For GaIn3O6 (R3), we look for the biaxial strain in the (0001) plane at which the band gap comes to 3.11 eV, allowing 0.02 eV either way. We use HSE06@PBE in GPAW for each calculation. Keep in mind that the structures were first relaxed with PBEsol, and only then were the values calculated with another method. We can only run the calculations at the following settings: -1.5, -0.75, 0, +0.75 and +1.5 %. Values in between are not available.

We start at 0 % and get 2.97 eV.

This value is below the target. With only one run, we cannot yet tell which direction helps, so we try +0.75 % next and get 2.88 eV.

The linear estimate from the last two runs is about -1.17 %. The closest setting we can use is -1.5 %, which gives 3.11 eV.

This falls within the tolerance, so the search is finished.